The aim was to identify, among 15 crystals that contain indium, a crystal whose maximum zone-centre phonon frequency without LO shift equals 186.35 cm⁻¹ to within 20.00 cm⁻¹. Calculations at the PET-OMat-S+D3(BJ) level were run with UPET for one candidate at a time. The mean atomic mass, already known for each candidate, is listed in the following table.

```
candidate    structure  mean atomic mass (u)
GaIn2Se3          C2/m                  89.4
AlGa4In2As7       Imm2                  75.7
ZnIn4CdSe8          C2                  90.6
InSbS             C2/m                  89.5
GaInS2           P-6m2                  62.2
Sc4InN5           I4/m                  36.5
In8Se5S3            Pm                  88.1
In2Te5            I4/m                 123.9
InP           wurtzite                  72.9
ScInSe3           P3m1                  79.3
TaInCl8             P2                  57.9
ScAlInN3          P2_1                  38.1
Ga3InSb4         P-4m2                 101.4
In2BN3          Cmc2_1                  47.1
GaInBP3           P3m1                  48.0
```

Earlier results for crystals that contain indium show that those with a higher mean atomic mass mostly have a lower maximum zone-centre phonon frequency without LO shift. This is used to guide the choice of candidates.

A first calculation for In2BN3 gave 846.76 cm⁻¹. The value exceeds the target. Accordingly, In2Te5, whose mean atomic mass is higher at 123.9 u, was calculated next and yielded 186.98 cm⁻¹. The target of 186.35 cm⁻¹ is thus met within the tolerance, and the search is concluded after two runs.